Search over strain along [100] under uniaxial stress for a target transverse strain in MnFeCo (I4mm)

Sought here is the strain along [100] under uniaxial stress at which MnFeCo (I4mm) attains a transverse strain of 0.7 %, within 0.1 %, as calculated with PBEsol in Quantum ESPRESSO. Calculations can only be run at -2, -1, +1 and +2 %.

Starting at -1 %, the calculation yields 0.4 %.

So far the value is too low. Since a crystal that is stretched in one direction usually shrinks across it, the next setting lies on the side that corrects this, and -2 % gives 0.7 %. That is close enough to 0.7 %, so the search stops after two runs.